To find the pressure at which GaAs (zinc blende) has a lattice parameter a of 5.5892 Å (within 0.0100 Å), calculations were run with PET-OMAD-S using UPET. The settings covered by the runs are 0, 2, 4 and 8 GPa. No other settings can be checked with this data.

At 0 GPa, the first calculation gives 5.6642 Å. At this point the value is too high. The search continues on the side given by the fact that pressure usually shortens the lattice parameters, which leads to 2 GPa and a result of 5.6091 Å.

The direction was right, but the step was too short. The next run, at 8 GPa, gives 5.4813 Å. Since the results at 2 GPa and 8 GPa lie on either side of the target, a run is made at 4 GPa in between. The result is 5.5613 Å. The search stops here without a setting that fits. The neighbouring settings 2 GPa and 4 GPa give results on both sides of 5.5892 Å, but both are outside the tolerance. The closer of the two is 2 GPa, with 5.6091 Å. A straight line between them suggests about 2.8 GPa as the point where the target would be met.